Matching a required bulk modulus within a set of crystals of space group I4/mmm that contain oxygen

Which of 10 crystals of space group I4/mmm that contain oxygen reaches a bulk modulus of 79 GPa, within 4 GPa, is settled by calculation. With r2SCAN in the unnamed code, the candidates are treated one at a time. The table below lists the formation energy of each candidate, as known from earlier calculations.

| candidate | formation energy (eV/atom) |
|---|---|
| SrO2 | −2.091 |
| Zr2N2O | −2.358 |
| BaO2 | −2.088 |
| Ba2Fe2H2Se2O | −1.122 |
| LiAgO | −1.123 |
| Ba2Fe2Se2OF2 | −2.302 |
| Ba8Sb4H2O | −1.418 |
| Ba3Zr2O7 | −3.476 |
| Ba8As4H2O | −1.397 |
| Ba2Fe2Se2Cl2O | −1.720 |

In earlier results for crystals of space group I4/mmm that contain oxygen, the crystals whose formation energy is higher mostly have a bulk modulus that is lower. This trend guides the choice.

The first candidate is Zr2N2O, whose bulk modulus comes out as 157 GPa.

The result lies above the target. We therefore turn to a crystal with a higher formation energy, namely Ba2Fe2H2Se2O (−1.122 eV/atom), and obtain 60 GPa.

A straight line through the last two points meets the target at a formation energy of about −1.364 eV/atom. The nearest candidate left, Ba8As4H2O with −1.397 eV/atom, gives 39 GPa.

Against expectation, Ba8As4H2O ends up further from the target. The formation energy is a guide, not a law, and the search continues. To bring the value up, we move to a lower formation energy and take SrO2, at −2.091 eV/atom. The calculation gives 87 GPa.

A linear estimate from the last two results places the target near a formation energy of −1.975 eV/atom. The closest candidate left is BaO2, with −2.088 eV/atom. It yields 77 GPa.

Since the result is within the tolerance, the search has found its crystal.